Among 11 crystals that contain titanium, the one sought has a bulk modulus of 146.10 GPa, allowing 5.00 GPa. Its bulk modulus is obtained candidate by candidate with PET-OMat-S in UPET. Earlier calculations give the formation energy of each candidate, as listed below.

```
candidate	structure	formation energy (eV/atom)
TiWSe2	P-3m1	-0.278
Hf2Ti3CN4	C2/m	-1.625
Ti2Fe4SnC	R-3m	0.151
Ti2V2NiSi3	Pm	-0.525
Ti3Co3SiGe2	P-62m	-0.674
Hf3Ti2WN6	Pm	-1.493
HfTi2N	Cmmm	-1.028
TiTaCrN3	P3m1	-1.052
SmTi2AlN	P4/mmm	-0.759
TiNbSiC	R3m	-0.590
Ti2Nb3CrN6	Cm	-1.126
```

For crystals that contain titanium, earlier results show that the bulk modulus is mostly lower where the formation energy is higher. This rule guides which candidate comes next.

1. The search opens with Ti3Co3SiGe2, whose bulk modulus comes out as 168.23 GPa.
2. With the result too high, Ti2V2NiSi3 is chosen for its higher formation energy of -0.525 eV/atom. It returns 160.02 GPa.
3. On a straight line through the previous two results, the target falls at a formation energy of about -0.272 eV/atom. Next is TiWSe2 (-0.278 eV/atom), giving 145.22 GPa.

The search ends here, since this crystal meets the target of 146.10 GPa.